This entry searches for the strain along the line at right angles to a shortest lattice vector under uniaxial stress at which the band gap of InS (single layer) is 1.728 eV, allowing 0.007 eV. PBE calculations in FLEUR MaX-R8.1 supply the values. The calculations can be set up at -1.5, -0.75, 0, +0.75 and +1.5 %, and at no other settings.

First run: at -0.75 %, the value is 1.706 eV. That is lower than wanted. A second run at -1.5 %, to find the direction, gives 1.742 eV. Between -1.5 % and -0.75 % the result passes the target of 1.728 eV, but neither of these two neighbouring settings lands within the tolerance. The nearest result is 1.742 eV, from -1.5 %. A straight-line estimate puts the target at about -1.21 %.